### Transverse strain of Mg3ZnCd2Se3S3 (Cm) as a function of strain along [010] under uniaxial stress

For Mg3ZnCd2Se3S3 (Cm), we searched for the strain along [010] under uniaxial stress at which the transverse strain equals −0.5 % to within 0.1 %, using PET-MAD-S 1.6 as implemented in UPET 0.3.1. Runs could be performed only at -3, -1.5, +1.5 and +3 %.

Starting at −1.5 %, we obtain 0.5 %. Our value is too high. We know that a crystal that is stretched in one direction usually shrinks across it, so the next setting to try is +1.5 %, and it yields −0.5 %. That result lies within the tolerance, so the search stops after two runs.